# Screening crystals of space group Pm for a target transverse speed of sound

You want to know which of 10 crystals of space group Pm comes to a transverse speed of sound of 2.774 km/s, give or take 0.080 km/s. I work through them one at a time with MACE-MPA-0 in MACE 0.3.16.

Here is the mean nearest-neighbour distance for each candidate, as known from earlier calculations.

| candidate | mean nearest-neighbour distance (Å) |
|---|---|
| ZrSi3Ge2N8 | 1.79 |
| Ti7PdSi8 | 2.46 |
| CoPt5Si2Ge | 2.40 |
| Co3Pd3Si2Ge | 2.33 |
| Ti2Nb2CN | 2.13 |
| Rb2Y2S3O | 2.70 |
| Zn3HgTe2Se2 | 2.58 |
| GaIn2Sb3 | 2.76 |
| Mg3Zn4CdS8 | 2.39 |
| Ni2Pd4GeSn2 | 2.50 |

For crystals of space group Pm, earlier results show the transverse speed of sound mostly falling as the mean nearest-neighbour distance rises. I use this to pick the next candidate. The first candidate is Ti2Nb2CN, with a transverse speed of sound of 3.742 km/s. The value is too high. Next is Ni2Pd4GeSn2, with a larger mean nearest-neighbour distance of 2.50 Å, and it gives 1.667 km/s. A straight line through the last two results puts the target at a mean nearest-neighbour distance of about 2.30 Å. Of the crystals left, Co3Pd3Si2Ge comes nearest (2.33 Å), and it gives 2.616 km/s. The search stops here. Going by the results and the rule that guides the search, the crystal we want has a mean nearest-neighbour distance from 2.13 Å to 2.33 Å. No remaining candidate falls there, and the nearest value I find is 2.616 km/s, for Co3Pd3Si2Ge.